The task is to find the pressure that gives AlGaIn2P4 (R3m) a mean nearest-neighbour distance of 2.4083 Å, to within 0.0010 Å. The runs use PBEsol in VASP 6.6.1. Calculations are available only at the following settings: 0, 1, 2 and 3 GPa.

A first calculation at 0 GPa yields 2.4179 Å.

So far the result is too high. It is known that pressure usually brings the atoms closer together. The search therefore continues with 1 GPa and obtains 2.4082 Å.

The result is close enough to the target of 2.4083 Å, and the search stops here.

Exactly 2.4083 Å would follow at about 0.99 GPa, interpolated between the runs.